**Determination of the biaxial strain in the (001) plane that gives C (diamond) a prescribed strain normal to the plane**

This entry determines the biaxial strain in the (001) plane at which C (diamond) attains a strain normal to the plane of -0.597 %, within a tolerance of 0.060 %. The calculations use SCC-DFTB and were run in DFTB+ 25.1. Only the settings -1.6, -0.8, +0.8 and +1.6 % are accessible to calculation.

The first run, at +0.8 %, gives -0.289 %. The next run uses +1.6 % and gives -0.566 %. This setting was chosen because the value so far was too high, and a crystal that is stretched in a plane usually gets thinner across it. This result agrees with the target of -0.597 % within the tolerance, and the search ends after two runs.